To find a crystal with a mean nearest-neighbour distance of 2.798 Å (within 0.050 Å) among 12 crystals of three elements, I ran rSCAN calculations in VASP, one candidate after another. We already have the mean atomic mass for all of them, as listed here.

| candidate | mean atomic mass (u) |
|---|---|
| Cd2HgF6 (P-3m1) | 59.9 |
| B2PN (P-4m2) | 16.7 |
| SiCO4 (P2_1) | 17.3 |
| SrSn3Te4 (Pm-3m) | 119.3 |
| Hf2SnO6 (Immm) | 63.5 |
| GaB3P4 (P-43m) | 28.3 |
| Co7NiSi8 (R3) | 43.5 |
| Au2PdSn (Heusler) | 154.8 |
| TaCrC2 (P4/mmm) | 64.2 |
| AlPO4 (P3_221) | 20.3 |
| InAlN2 (Pmn2_1) | 42.5 |
| AuPdSn8 (C222) | 125.3 |

Past results for crystals of three elements show the mean atomic mass and mean nearest-neighbour distance rising together for the most part, with a higher mean atomic mass generally meaning a larger mean nearest-neighbour distance. That shaped the order of the search. The search began with Au2PdSn, giving 2.858 Å. That is too high, so the next candidate had a lower mean atomic mass: AuPdSn8, at 125.3 u. It gave 2.810 Å. So this is the crystal in question, and the search ended after two runs.